## Searching among crystals that contain yttrium for a crystal with a prescribed band gap

The aim of this numerical experiment is to find, among 11 crystals that contain yttrium, one whose band gap is 0.911 eV within 0.200 eV. The band gap is calculated with PBEsol in VASP, one candidate at a time.

The starting point is the volume per atom of the candidates, taken from earlier calculations and given in the following table.

```
candidate           volume per atom (Å³)
LuYAl2O6 (P3m1)                   11.603
YBiSbBrO4 (I4/mmm)                16.334
YPO4 (P6_222)                     14.070
YSc2AlN4 (Pmm2)                   11.436
KYPb2O6 (I-42m)                   14.301
Y4As2Te3 (P-6m2)                  30.233
YAl4GaN6 (Cm)                     11.697
YPS4 (I-4)                        22.059
Y5AlP6 (P-6m2)                    25.988
Y2GaRe4GeC2 (Amm2)                15.827
YScO3 (R3)                        13.427
```

Among crystals that contain yttrium, a larger volume per atom has in earlier results mostly gone together with a smaller band gap. The search uses this to decide which candidate to try.

As the first candidate we take Y4As2Te3. Its band gap comes out at 0.000 eV. Since the result lies below the target, we turn to a crystal with a smaller volume per atom, namely Y5AlP6 at 25.988 Å³. It gives 0.000 eV. This is too low, so the next candidate should have a smaller volume per atom. We choose YBiSbBrO4, whose volume per atom is 16.334 Å³, and obtain 0.811 eV. The crystal therefore matches the target within the tolerance and is the one the search was looking for.